Here the search runs over 10 crystals of two elements, seeking a Young's modulus of 85.0 GPa within 7.0 GPa. We compute one candidate at a time, with revTPSS in VASP. Earlier calculations give the following values of volume per atom for the candidates.

| candidate | structure | volume per atom (Å³) |
|---|---|---|
| InAs | zinc blende | 28.652 |
| ScBi | rock salt | 26.638 |
| InN | rock salt | 12.788 |
| AlNi | CsCl type | 11.699 |
| NbMo | CsCl type | 16.468 |
| PbTe | rock salt | 34.157 |
| InAs | rock salt | 22.704 |
| PbSe | rock salt | 28.979 |
| PbS | rock salt | 26.268 |
| Ge3As4 | P-43m | 23.185 |

Among crystals of two elements, a larger volume per atom has mostly gone together with a lower Young's modulus in earlier results, and we use this to choose.

For the first candidate, NbMo, the calculation gives 245.2 GPa. The value exceeds the target, so we turn to a crystal with a larger volume per atom. For PbSe, at 28.979 Å³, the result is 72.2 GPa. A linear estimate based on the last two results suggests a volume per atom of about 28.053 Å³. We therefore calculate InAs (zinc blende), whose volume per atom of 28.652 Å³ is the nearest remaining, and find 64.6 GPa. Here the rule of thumb fails, since InAs (zinc blende) moves the result away from the target. We bear in mind that the volume per atom is not all that counts and continue. To bring the value up, we pick ScBi, whose volume per atom of 26.638 Å³ is smaller. This yields 85.5 GPa. That matches 85.0 GPa within the tolerance, so this crystal is the one sought, found after four runs.